Our task is to find, among 11 crystals of 5 elements, a crystal whose mean nearest-neighbour distance is 2.0707 Å, within 0.0200 Å. We use SevenNet-l3i5 in SevenNet and calculate one candidate after another.

We already have the mean atomic mass for all candidates, as listed here:

```
candidate,structure,mean atomic mass (u)
Al8CoCuRh2Ru4,Cmmm,59.3
LiScZrHfO6,I-4,41.8
Al12Ni2Rh6Ir3Ru,Fmm2,72.3
LaScAlBiO6,R3,51.6
BaAg2GeSe2S2,Fmm2,81.0
BaCaZrNbO6,F-43m,45.8
LiTaNbAgO6,R3,48.5
ZnCu2GeTeSe3,P1,78.7
KZnCO3F,P-6m2,26.2
BaCaAlRuO6,F-43m,40.1
CrFeCoMo3B4,Pm,49.8
```

We can use a trend seen in earlier results for crystals of 5 elements. Those with a higher mean atomic mass mostly have a larger mean nearest-neighbour distance, which tells us where to look.

1. Our first candidate, BaAg2GeSe2S2, gives 2.5231 Å.
2. The value is above the target. We move to a lower mean atomic mass and pick LaScAlBiO6, with 51.6 u, which gives 2.0673 Å.

This is the one we were after, with the target of 2.0707 Å met, and the search ends after two runs.